### Fermi velocity across crystals of space group P6/mmm: a screening study

This search covers 8 crystals of space group P6/mmm, and the aim is a Fermi velocity of 5.27 ×10⁵ m/s within 0.10 ×10⁵ m/s. Candidates are calculated one by one with PW91 in Quantum ESPRESSO 7.5.

For each candidate, the mean nearest-neighbour distance is already known from earlier calculations:

```
candidate  mean nearest-neighbour distance (Å)
TaB2                                      2.01
LaGa2                                     2.78
LaCu2                                     2.72
BaSb2                                     3.27
BaC2                                      2.15
LaPd2                                     2.84
BaSi2                                     2.77
LaRu2                                     2.71
```

For crystals of space group P6/mmm, earlier results point to a link: a larger mean nearest-neighbour distance usually comes with a lower Fermi velocity. The search uses this as a guide.

The first candidate is TaB2, with a Fermi velocity of 8.57 ×10⁵ m/s.

The value lies above the target, so the search turns to a larger mean nearest-neighbour distance and takes LaCu2, at 2.72 Å. This gives 5.34 ×10⁵ m/s.

Here the search stops, since this crystal meets the target within the tolerance.